To find which of 13 crystals that contain indium has an elastic constant C44 within 2.00 GPa of 43.65 GPa, I calculated the candidates in turn with SevenNet-l3i5, using SevenNet 0.13.0.

For each candidate, the volume per atom is known from calculations done before:

\begin{tabular}{lrr}
\hline
candidate & structure & volume per atom (Å³) \\
\hline
In2CO & R-3m & 14.01 \\
Ba2NbInO6 & P4/mmm & 15.04 \\
Sc2GaInS6 & P-3m1 & 22.89 \\
GaIn2Te2Se & P3m1 & 27.99 \\
AlGaInP3 & P3m1 & 22.53 \\
GaInSe3 & R-3c & 25.11 \\
Al3GaIn4S12 & R3 & 20.26 \\
Al2GaInP4 & P3m1 & 22.13 \\
RbIn6Ag4 & P-6m2 & 25.42 \\
Lu3GaInN5 & R3m & 12.56 \\
AlInS3 & P6\_3/mmc & 21.22 \\
Sc3InC & Pm-3m & 18.93 \\
GaIn2BiO6 & R3 & 13.32 \\
\hline
\end{tabular}

Among crystals that contain indium, a larger volume per atom has mostly gone with a lower elastic constant C44 in earlier results. I let that steer which candidate to try.

The first candidate was Lu3GaInN5. Its elastic constant C44 is 77.75 GPa. Too high. Next I took Al3GaIn4S12, whose volume per atom is larger (20.26 Å³), and got 16.28 GPa. The last two points, on a straight line, suggest a volume per atom of about 16.83 Å³. Among those left, Ba2NbInO6 is nearest with 15.04 Å³. It came out at 66.29 GPa. A linear estimate from the two latest results gives a volume per atom near 17.40 Å³. I picked Sc3InC, whose volume per atom of 18.93 Å³ is closest, and found 44.94 GPa. So this is the crystal I was looking for, and I stopped after four runs.